**Sr2HfTiO6 (P4/mmm) and pressure: a step-by-step search for a wanted mean nearest-neighbour distance**

In this example we want to find the pressure at which the mean nearest-neighbour distance of Sr2HfTiO6 (P4/mmm) comes to 2.132 Å, within 0.001 Å. We answer this with calculations using PBE in Quantum ESPRESSO. Only 0, 1.5, 3, 4.5 and 6 GPa are available as settings for the runs, and any answer must be chosen from among them.

We begin with a first run at 3 GPa, which gives 2.137 Å. Because the current value is too high, we need to push it the other way. Here a basic physical fact helps: pressure usually brings the atoms closer together. Following it, we choose 6 GPa and obtain 2.126 Å. A straight line through the last two runs reaches the target at about 4.4 GPa. The nearest setting available is 4.5 GPa, and it gives 2.132 Å. With 2.132 Å at 4.5 GPa, we have reached the target of 2.132 Å. The search took three runs.

For reference, here are all of these runs again, in the order they were made.

| pressure (GPa) | mean nearest-neighbour distance (Å) |
|---|---|
| 3 | 2.137 |
| 6 | 2.126 |
| 4.5 | 2.132 |